To find which of 10 tin-doped crystals has a substitution energy of 4.164 eV within 0.100 eV, candidates are calculated singly with HSE06 in the unnamed code.

Earlier calculations provide the distance to the site's neighbours of all candidates. They are listed here.

| candidate | crystal structure | defect | mean distance to neighbours (Å) |
|---|---|---|---|
| SiC | R3m | Sn-doped, cell of 40 atoms | 2.067 |
| NiPdGe | P4/nmm | Sn-doped, cell of 24 atoms | 2.603 |
| In2Pt | antifluorite | Sn-doped, cell of 24 atoms | 2.981 |
| GeSe2 | I-42d | Sn-doped, cell of 48 atoms | 2.829 |
| Zr5Ge3 | P6_3/mcm | Sn-doped, cell of 32 atoms | 3.009 |
| TiAlCu2 | Heusler | Sn-doped, cell of 32 atoms | 2.692 |
| SrAgBiSe3 | P2_1/m | Sn-doped, cell of 24 atoms | 2.893 |
| TiFe4Si3 | P4/mmm | Sn-doped, cell of 32 atoms | 2.456 |
| NbAl3 | I4/mmm | Sn-doped, cell of 36 atoms | 2.874 |
| V2O3 | R-3c | Sn-doped, cell of 40 atoms | 2.059 |

The choice among tin-doped crystals is guided by earlier results. Within tin-doped crystals, a larger distance to the site's neighbours mostly comes with a lower substitution energy.

For Sn-doped NiPdGe, the first candidate, the substitution energy comes out as 0.551 eV.

Since the value is below the target, Sn-doped V2O3 is chosen for its smaller distance to the site's neighbours of 2.059 Å. Its result is 4.171 eV.

Sn-doped V2O3 meets the target with 4.171 eV, after two runs.